To answer at which biaxial strain in the (0001) plane the density of AlIn6As2P5 (R3m) reaches 4.59 g/cm³ within 0.01 g/cm³, runs with GFN1-xTB in tblite are carried out. Within this work, runs are possible at -1.5, 0, +1.5 and +3 % and at no other settings.

A first run is made at −1.5 % and gives 4.76 g/cm³. It is known that stretching a crystal usually lowers its density. With the present value too high, the next run therefore uses 0 %, which yields 4.67 g/cm³. Drawing a straight line through the last two results puts the target at about +1.3 %, so the next run is at +1.5 %, the nearest setting available. It gives 4.59 g/cm³. This is within the tolerance, so the search ends here.